Task: find the pressure at which Si3N4 (I-43d) has a volume per atom of 9.23 Å³ (tolerance 0.03 Å³). Calculations are run with PET-MAD-S 1.6 in UPET. No settings other than 0, 5, 10, 15 and 20 GPa can be run.

Starting at 15 GPa, a value of 9.07 Å³ is found. Because pressure lowers the volume per atom, and the value obtained so far is too low, the search was moved to 5 GPa. This run gave 9.38 Å³. The linear estimate is about 9.8 GPa. Nearest setting: 10 GPa. Result: 9.22 Å³. The result lies within the tolerance of the target, so the search was ended after three runs.